At which pressure does the lattice parameter c of NbAl6W (P4/mmm) reach 8.4157 Å, within 0.0200 Å? This is answered here by calculations with rev-vdW-DF2 in CP2K. Keep in mind that runs exist only for 0, 4, 8, 12 and 16 GPa, so the answer must be one of these settings.

The search starts at 0 GPa, and the value there is 8.4453 Å.

The value so far is too high. Since pressure usually shortens the lattice parameters, the next setting to try is 4 GPa, which gives 8.3639 Å. Here the target falls in a gap. The results for the neighbouring settings 0 GPa and 4 GPa lie on either side of 8.4157 Å, and neither is within the tolerance. The nearest is 0 GPa, which gives 8.4453 Å. A linear estimate between the two places the target at roughly 1.5 GPa.